Question: which strain along [100] under uniaxial stress gives Zn2Hg2TeSe3 (Pm) a transverse strain of -0.681 %, to within 0.080 %? Runs with the unnamed plane-wave code at the r2SCAN level settle it. The possible settings are -2.4, -1.2, +1.2 and +2.4 %, and no others.

First result: 0.384 %, at -1.2 %. The value so far is too high. Since a crystal that is stretched in one direction usually shrinks across it, the next setting is +2.4 %, which gives -0.732 %. The result is within tolerance, which ends the search after two runs. By interpolation, the value -0.681 % itself lies at about +2.24 %.